Among 13 crystals that contain dysprosium, we look for one with a density of states near the Fermi level within 0.20 states/eV per atom of 1.72 states/eV per atom. Calculations with PBE in VASP 6.6.1 are run for one candidate at a time. For each candidate the volume per atom is already known from earlier calculations:

```
candidate           volume per atom (Å³)
SrCaDySbO6 (F-43m)                 14.64
DyGa2 (P6/mmm)                     21.82
DyBi (rock salt)                   32.81
DyBi (CsCl type)                   30.58
DyCo2GeSn (I4mm)                   17.90
DyZn (CsCl type)                   23.60
BaSrDyTaO6 (F-43m)                 15.29
DyBi (NiAs type)                   33.69
Dy2TeO2 (I4/mmm)                   19.81
DyFe2Ge2 (I4/mmm)                  16.23
BaSrDySbO6 (F-43m)                 15.16
DyAgS2 (R-3m)                      21.42
LiDyS2 (R-3m)                      20.43
```

Earlier results for crystals that contain dysprosium show that those with a larger volume per atom mostly have a higher density of states near the Fermi level. This guides the choice.

Our first choice is DyZn, and its density of states near the Fermi level is 4.83 states/eV per atom.

To bring the value down, we pick a crystal whose volume per atom is smaller: SrCaDySbO6, at 14.64 Å³. The result is 0.66 states/eV per atom.

The linear estimate from the last two results is a volume per atom of about 16.92 Å³. Of the crystals left, DyFe2Ge2, at 16.23 Å³, is nearest, and it gives 1.76 states/eV per atom.

This is the crystal we were looking for, so the search ends here.